Question: which of 16 crystals that contain tantalum has a shear modulus of 99.32 GPa, within 7.00 GPa? The shear modulus is calculated with PET-MAD-S 1.6 in UPET, one candidate at a time. Earlier calculations give the formation energy of each candidate:

```
candidate,formation energy (eV/atom)
Ta3AgPtW3 (Pmmm),0.05
Ta2Nb3CN4 (Cm),-1.20
TiTaSi2 (Immm),-0.38
TaNbGa6 (C2/m),-0.28
HfTa2MoC4 (R3m),-0.65
Ta3MoC4 (Pmmm),-0.53
Ta2Nb2CN3 (P3m1),-1.03
TaW2SiGe5 (Cm),0.00
TaWMoSi6 (Fmm2),-0.37
Ta3WMo4N4 (P4mm),-0.71
TaNb (P4/mmm),0.00
HfTa2CN2 (P3m1),-1.18
TaNbGe4 (F222),-0.26
Ta3SiGe4 (P-43m),0.87
TaCu3S4 (I-42m),-0.67
LiTaAlP3 (Ama2),-0.44
```

Guide: among crystals that contain tantalum, earlier results link a higher formation energy with a lower shear modulus in most cases.

Starting with Ta3AgPtW3, the calculation gives 75.22 GPa.

Too low, so next a crystal with a lower formation energy: TaNbGe4, at -0.26 eV/atom. It gives 101.98 GPa.

With this result the target 99.32 GPa is met, and this crystal is the answer.